The question is at which pressure the density of HfNbN2 (P-6m2) reaches 11.74 g/cm³, within 0.03 g/cm³. We answer it with PBEsol calculations in SIESTA. Any run has to use one of 0, 5, 10 and 15 GPa. Settings in between are not available.

Run one, at 15 GPa: 11.90 g/cm³. The current value is too high, and pressure raises the density. So the next run uses 5 GPa. The result is 11.57 g/cm³. Drawing a line through the last two points puts the target near 10.2 GPa. We take 10 GPa, the closest option, and get 11.74 g/cm³. That lands within the tolerance around the target 11.74 g/cm³, and we stop.